## A wanted maximum zone-centre phonon frequency without LO shift among crystals that contain vanadium: search notes

Among 11 crystals that contain vanadium, I want the one whose maximum zone-centre phonon frequency without LO shift comes to 590 cm⁻¹ within 20 cm⁻¹. The maximum zone-centre phonon frequency without LO shift is calculated with PET-MAD-S 1.6 in UPET 0.3.1, candidate by candidate. From earlier calculations I already have the volume per atom of each candidate:

| candidate | structure | volume per atom (Å³) |
|---|---|---|
| Hf2VCN2 | P3m1 | 10.92 |
| VInSi2O8 | I-4m2 | 10.14 |
| V4Au5 | I4/mmm | 15.78 |
| TaNb3VN5 | R3m | 10.38 |
| VTlC2 | R3m | 14.58 |
| TaVW2 | Pmmm | 15.84 |
| Na3VSe4 | I-43m | 24.59 |
| HfTi2VSi8 | C222 | 14.04 |
| TiVZn6 | P4/mmm | 13.98 |
| NaLiV2O4 | P-3m1 | 8.77 |
| Ta3VSe10 | Amm2 | 31.84 |

Among crystals that contain vanadium, a larger volume per atom has mostly gone with a lower maximum zone-centre phonon frequency without LO shift in earlier results, so I let the volume per atom guide my choice.

For NaLiV2O4, the first candidate, the maximum zone-centre phonon frequency without LO shift is 747 cm⁻¹. Too high. I switch to a larger volume per atom, choosing TiVZn6 at 13.98 Å³: 277 cm⁻¹. A straight line through the last two results puts the target at a volume per atom of about 10.51 Å³. Of the candidates left, TaNb3VN5 is nearest (10.38 Å³), and it gives 604 cm⁻¹. This crystal meets the target of 590 cm⁻¹, and the search is over.